We look for a crystal with a maximum zone-centre phonon frequency without LO shift of 281.31 cm⁻¹, give or take 10.00 cm⁻¹, among 10 crystals of space group R-3m. Each candidate is calculated in turn with r2SCAN in the unnamed code.

From earlier calculations, the mean nearest-neighbour distance of each candidate is already known. The values are listed below.

```
candidate,mean nearest-neighbour distance (Å)
Y2ScInN4,2.35
Cs2O,2.85
NaLuSe2,2.86
TiTaSi2,2.54
GaInN2,2.19
AlPt,2.63
Na4HgP2,2.69
MgZrN2,2.24
CdCN2,1.51
Cs4HfGeCl12,2.67
```

In crystals of space group R-3m, as earlier results show, the maximum zone-centre phonon frequency without LO shift mostly decreases as the mean nearest-neighbour distance becomes larger. This served as our guide in the search.

1. Our first candidate, NaLuSe2, gives a maximum zone-centre phonon frequency without LO shift of 189.74 cm⁻¹.
2. The last result falls short, so we go to Cs2O, where the mean nearest-neighbour distance is smaller (2.85 Å). The calculation gives 281.89 cm⁻¹.

This is within the tolerance of the target value, so this crystal is the one we wanted and no further candidates need to be checked.